Here is the question. Which of these 12 films with (11-20) faces has an ionisation energy of 5.78 eV, within 0.04 eV? We calculate the ionisation energy one candidate at a time, with LDA in CP2K. One point on the geometry. The structures come from an earlier relaxation with PBEsol. Earlier calculations already give the band gap for each candidate. The table shows them.

```
candidate        crystal structure    film  band gap (eV)
GaInSbAs(11-20)               P3m1   8.6 Å            1.0
CdHg2S3(11-20)                P3m1   4.2 Å            1.5
Al4InSb5(11-20)                R3m   8.8 Å            0.7
Cd5TeS4(11-20)                 R3m   8.4 Å            1.4
PbS(11-20)               NiAs type   8.1 Å            0.8
GeSn3C2(11-20)                P3m1   3.7 Å            0.6
ScGaN2(11-20)                 R-3m   6.2 Å            1.1
Ga3AlAs4(11-20)                R3m  10.0 Å            0.7
GaInP2(11-20)                  R3m   6.0 Å            0.4
KBrF6(11-20)                   R-3   7.6 Å            3.9
AlGa2N3(11-20)                P3m1   4.7 Å            1.3
Hg5Se2S3(11-20)                R3m   6.4 Å            1.1
```

Among films with (11-20) faces, earlier results link the two properties. A larger band gap mostly comes with a higher ionisation energy. That guides the next choice.

We calculate GaInSbAs(11-20) first and get 4.98 eV.

Too low. We move to CdHg2S3(11-20), whose band gap is larger at 1.5 eV. That gives 5.78 eV.

That result falls inside the tolerance. The search ends here with this crystal, after two runs.